## Finding the share of As replaced by P at which AlGaSbAs (P3m1) reaches a target density

We want a density of 4.419 g/cm³ for AlGaSbAs (P3m1), within 0.020 g/cm³. The setting to change is the share of As replaced by P. All runs are PBE+D3(BJ) calculations in GPAW 26.7.0. Only a fixed set of settings can be used. These are 0, 33.3, 66.7 and 100 %.

We begin with 100 % and obtain 4.265 g/cm³. We started at an extreme setting. The value there is too low. This leaves settings on one side only. Next comes 66.7 %, with a result of 4.430 g/cm³. The value matches 4.419 g/cm³ within the tolerance, and no further run is needed.